For 15 crystals that contain carbon, the question is which one reaches an elastic constant C33 of 231.83 GPa within 20.00 GPa. One candidate after another is calculated with PET-OMat-S, using UPET. Earlier calculations give the formation energy of each candidate, as listed below.

```json
[
  {"candidate": "TiSiC2", "structure": "R3m", "formation energy (eV/atom)": -0.0738},
  {"candidate": "TiMoCN", "structure": "P4/mmm", "formation energy (eV/atom)": -0.6532},
  {"candidate": "ZrTiCrC", "structure": "P-6m2", "formation energy (eV/atom)": -0.1692},
  {"candidate": "HfNbSiC", "structure": "R3m", "formation energy (eV/atom)": -0.5827},
  {"candidate": "VAlC2", "structure": "R3m", "formation energy (eV/atom)": 0.1427},
  {"candidate": "ScTaC2", "structure": "R-3m", "formation energy (eV/atom)": -0.7361},
  {"candidate": "NbWMo2Si2C2", "structure": "P3m1", "formation energy (eV/atom)": -0.1537},
  {"candidate": "ZrTa6C7", "structure": "R-3m", "formation energy (eV/atom)": -0.6947},
  {"candidate": "Zr4Ta2CN5", "structure": "P3m1", "formation energy (eV/atom)": -1.1343},
  {"candidate": "Ta3Nb2C5", "structure": "R-3m", "formation energy (eV/atom)": -0.5933},
  {"candidate": "TaWCN", "structure": "P4/mmm", "formation energy (eV/atom)": -0.2384},
  {"candidate": "Ge4SnC3", "structure": "P3m1", "formation energy (eV/atom)": 0.6507},
  {"candidate": "Si2GeSnC2", "structure": "P3m1", "formation energy (eV/atom)": 0.3846},
  {"candidate": "ScRe5Sn2C2", "structure": "I4/mmm", "formation energy (eV/atom)": 0.2502},
  {"candidate": "Ta4NbC5", "structure": "R-3m", "formation energy (eV/atom)": -0.6178}
]
```

Guided by earlier results for crystals that contain carbon, in which a higher formation energy mostly came with a lower elastic constant C33, the search picks its candidates accordingly.

The search starts with ZrTa6C7, whose elastic constant C33 is found to be 488.23 GPa.

This is too high, so a crystal with a higher formation energy comes next: VAlC2, whose formation energy is 0.1427 eV/atom. It gives 254.19 GPa.

Joining the last two results by a straight line gives a formation energy of roughly 0.2227 eV/atom for the target. With a formation energy of 0.2502 eV/atom, ScRe5Sn2C2 is the closest of those left, and its result is 364.05 GPa.

Against expectation from the formation energy, the value for ScRe5Sn2C2 lies further from the target. Other factors evidently play a part, and the search continues. Since the result exceeds the target, the next candidate is Ge4SnC3, with a higher formation energy of 0.6507 eV/atom. Its result is 223.93 GPa.

With this value inside the tolerance, the search is complete after four runs.